**Search among crystals of space group Pm-3m that contain fluorine for a specified Young's modulus**

We sought, among 13 crystals of space group Pm-3m that contain fluorine, a crystal with a Young's modulus of 90.96 GPa, within 3.00 GPa. The Young's modulus was calculated for one candidate at a time with PBEsol in VASP.

The formation energy of each candidate, as known from earlier calculations, is listed in the table below.

<table>
<tr><th>candidate</th><th>formation energy (eV/atom)</th></tr>
<tr><td>K4BrF3</td><td>-2.34</td></tr>
<tr><td>Rb4BrF3</td><td>-2.32</td></tr>
<tr><td>Ca3CdF8</td><td>-3.52</td></tr>
<tr><td>Rb4I3F</td><td>-1.76</td></tr>
<tr><td>Rb4ClF3</td><td>-2.41</td></tr>
<tr><td>Ca3PbF8</td><td>-3.55</td></tr>
<tr><td>Cs4ClF3</td><td>-2.42</td></tr>
<tr><td>CaCd3F8</td><td>-2.62</td></tr>
<tr><td>K4I3F</td><td>-1.75</td></tr>
<tr><td>CsNa3F4</td><td>-2.47</td></tr>
<tr><td>HgPb3F8</td><td>-2.13</td></tr>
<tr><td>Na4I3F</td><td>-1.55</td></tr>
<tr><td>Rb3NaF4</td><td>-2.60</td></tr>
</table>

Previous results for crystals of space group Pm-3m that contain fluorine show a general tendency for the Young's modulus to be lower when the formation energy is higher, and candidates were chosen with this in mind. The calculation for Ca3CdF8, the first candidate, gives 102.03 GPa. The value lies above the target. The next candidate, CaCd3F8, has a higher formation energy of -2.62 eV/atom and yields 91.21 GPa. The search thus ends with this crystal, whose value agrees with the target of 90.96 GPa within the tolerance.